Calculations with WC in SIESTA were used to find the strain along [010] under uniaxial stress giving TiTa3Si8 (C222) a volume per atom of 14.42 Å³, within 0.01 Å³. Runs were possible only at the following settings: -2.4, -1.2, 0, +1.2 and +2.4 %.

The run at 0 % came first and gave 14.27 Å³.

The next setting, +2.4 %, was chosen on the side indicated by the fact that stretching a crystal usually gives it more volume, as the value so far was too low. It gave 14.42 Å³.

The value lay within the tolerance, which ended the search.